## Crystals that contain tellurium: locating a crystal by its volume per atom

Among 8 crystals that contain tellurium, I searched for a volume per atom of 28.6 Å³ within 0.3 Å³, running Stillinger-Weber in LAMMPS for one candidate at a time. Known beforehand for each candidate is its mean atomic mass:

| candidate | structure | mean atomic mass (u) |
|---|---|---|
| Zn8TeSe3S4 | P3m1 | 63.49 |
| Zn2CdTeSe2 | P3m1 | 88.12 |
| Zn10Te3SeS6 | P1 | 65.40 |
| Zn2CdTe3 | P6_3mc | 104.33 |
| Zn4Cd6TeSe3S6 | P1 | 74.64 |
| Zn6Cd6Te2SeS9 | P31m | 70.39 |
| Hg5Te3Se2 | I-4m2 | 154.37 |
| ZnTe | R3m | 96.49 |

Among crystals that contain tellurium, a higher mean atomic mass has mostly gone with a larger volume per atom in earlier results, so the search uses that. Starting with Zn4Cd6TeSe3S6, the volume per atom comes out as 24.4 Å³. Too low. Moving to a higher mean atomic mass, I ran Zn2CdTe3 (mean atomic mass 104.33 u) and got 30.1 Å³. A linear estimate through the last two runs gives about 96.52 u in mean atomic mass. The closest candidate not yet run is ZnTe, at 96.49 u. It gives 28.4 Å³. That is close enough to 28.6 Å³ to be within the tolerance, so this crystal is the one sought.